### Finding the strain along [001] under uniaxial stress that gives TiSiO4 (Cmmm) a chosen volume per atom

For TiSiO4 (Cmmm), the task is to find the strain along [001] under uniaxial stress at which the volume per atom equals 9.221 Å³ to within 0.008 Å³. The runs below are PBEsol calculations done in VASP 6.6.1. The runs can only be made at the following settings: 0, +1.5, +3 and +4.5 %.

We start at 0 %. This gives 9.115 Å³. At this point the value is too low. It is known that stretching a crystal usually gives it more volume, so the search moves to +1.5 %. The result there is 9.168 Å³. From the last two runs, a linear estimate gives about +3.0 %. The run at +3 %, the nearest setting available, yields 9.219 Å³. This meets the tolerance, and the search finishes.